Finding a crystal with a given minimum direct gap among crystals of two elements

Question: which of 8 crystals of two elements has a minimum direct gap of 1.193 eV, within 0.100 eV? The minimum direct gap is calculated for one candidate at a time with WC in Quantum ESPRESSO. Before these calculations, each structure was relaxed with HSE06.

The mean atomic mass is already known for each candidate:

<table>
<tr><th>candidate</th><th>structure</th><th>mean atomic mass (u)</th></tr>
<tr><td>Ga2O3</td><td>R-3c</td><td>37.49</td></tr>
<tr><td>SiO2</td><td>P6_3/mmc</td><td>20.03</td></tr>
<tr><td>BaO2</td><td>I4/mmm</td><td>56.44</td></tr>
<tr><td>Li2O</td><td>Pnma</td><td>9.96</td></tr>
<tr><td>SiO2</td><td>C222_1</td><td>20.03</td></tr>
<tr><td>In2O3</td><td>R-3c</td><td>55.53</td></tr>
<tr><td>Al2O3</td><td>R-3c</td><td>20.39</td></tr>
<tr><td>ZrO2</td><td>P2_1/c</td><td>41.07</td></tr>
</table>

Earlier results for crystals of two elements show that a higher mean atomic mass mostly goes with a smaller minimum direct gap. This guides the choice of the next candidate.

Run 1: Ga2O3. Result 2.951 eV. The result is too high. The next candidate is In2O3, with a higher mean atomic mass of 55.53 u. It gives 1.137 eV. This crystal meets the target within tolerance, found after two runs. End of search.